We look for the pressure that brings the band gap of Sr2Ti3PbO9 (P4/mmm) to 2.381 eV, within 0.002 eV, using r2SCAN calculations in VASP. The accessible settings are limited to 0, 4, 8 and 16 GPa.

First run: 8 GPa, giving 2.374 eV. The value is below the target, but one run cannot show the direction. At 4 GPa the result is 2.331 eV. The change moved away from the target, so the next run is on the other side, at 16 GPa. It gives 2.380 eV. The target 2.381 eV is met within the tolerance, and the search ends.